### Finding the strain along [100] under uniaxial stress that gives Sc2ZrPbO6 (Pmn2_1) a set band gap

The question is which strain along [100] under uniaxial stress brings the band gap of Sc2ZrPbO6 (Pmn2_1) to 3.134 eV, within 0.002 eV. Each run uses PBE in GPAW. Available settings for runs: 0, +1.5, +3 and +4.5 %, and none in between.

The search starts at 0 % and gets 3.034 eV. The first run used the extreme setting and gave a value that is too low, so only settings on one side remain. The next is +3 %, which gives 3.135 eV. That meets the target of 3.134 eV within tolerance. The search stops here, after two runs. By interpolation, about +2.97 % would give exactly 3.134 eV.